**Matching a wanted formation energy within crystals that contain zirconium**

Which of 13 crystals that contain zirconium has a formation energy of -0.501 eV/atom, within 0.070 eV/atom? The formation energy is calculated with r2SCAN+SOC in the unnamed plane-wave code, one candidate at a time. The mean nearest-neighbour distance of each candidate is known from earlier calculations. The values are listed below.

```
candidate,structure,mean nearest-neighbour distance (Å)
Zr2Pb2P3Cl3,P-6m2,2.70
ZrTaC2,P-3m1,2.27
ZrTi3N4,Pmmm,2.13
ZrMoSi,Fmmm,2.62
ZrB2,P6/mmm,2.07
Zr3WSi2,Fmm2,2.68
Zr4Si3Ge5,Cm,2.63
ZrCdSeC,P3m1,2.22
ZrHf2VN4,P3m1,2.21
ZrIn2F6,C2/m,2.12
Zr4CN2,I4/mmm,2.27
Zr4Ti4Ag3Au,I4mm,2.84
Zr3TaC4,Pm-3m,2.32
```

Earlier work on crystals that contain zirconium shows a trend. A larger mean nearest-neighbour distance mostly comes with a higher formation energy. The next candidate is chosen with this in mind. The first candidate is ZrHf2VN4. Its formation energy comes out at -1.586 eV/atom. This is too low. So a crystal with a larger mean nearest-neighbour distance is next: ZrMoSi, with a mean nearest-neighbour distance of 2.62 Å. It gives -0.533 eV/atom. This meets the target of -0.501 eV/atom, so the search ends here.